# Data for NbWSe2S2 (P-6m2): change in volume per atom against pressure

Sought: the pressure that gives NbWSe2S2 (P-6m2) a change in volume per atom of -0.987 %, within 0.100 %. All runs were made with PBE+D3(BJ) in GPAW 26.7.0. No settings other than 0.5, 1, 1.5 and 2 GPa were considered in the calculations.

A first run is made at 1 GPa. It gives -1.828 %.

The result lies below the target. To find the direction, a second run is performed at 1.5 GPa, which yields -2.639 %.

The last two runs, joined by a straight line, place the target at about 0.48 GPa. At 0.5 GPa, the nearest setting available, -0.956 % is obtained.

The deviation from the target is within the tolerance. The search was therefore closed.